### Effect of biaxial strain in its plane on the electron affinity of SnSb2Te4 (single layer)

To find the biaxial strain in its plane that gives SnSb2Te4 (single layer) an electron affinity of 4.482 eV (within 0.030 eV), we ran a series of PBE calculations in GPAW. For this question, the choice is limited to -1.2, 0, +1.2 and +2.4 %, since those are the only settings at which runs are possible.

We start at 0 %. This gives 4.313 eV. This falls short of the target, but the direction of change is not yet known. A run at −1.2 % gives 4.130 eV.

A straight line through the last two runs reaches the target at about +1.1 %. The nearest available setting is +1.2 %, which gives 4.479 eV. This is acceptably close to the target of 4.482 eV, so the search is complete.